Progress on finding the pressure that gives MoC (WC type) the wanted c-axis Drude plasma energy

We have been determining, by calculation with PBEsol in the unnamed plane-wave code, which pressure gives MoC (WC type) a c-axis Drude plasma energy of 4.02 eV to within 0.01 eV. Our runs are restricted to 0, 5, 10, 15 and 20 GPa, which means any answer must come from among these points.

A first run at 0 GPa yielded 3.96 eV.

Since the first result was too low and had come from a setting at the edge of the range, every remaining candidate lay on a single side of it. The search moved to 10 GPa, and this run gave 4.07 eV.

The last two runs, joined by a straight line, point to about 5.5 GPa. At 5 GPa, the nearest setting we could use, the calculation gave 4.02 eV.

That is close enough to the target of 4.02 eV, and no further runs were needed.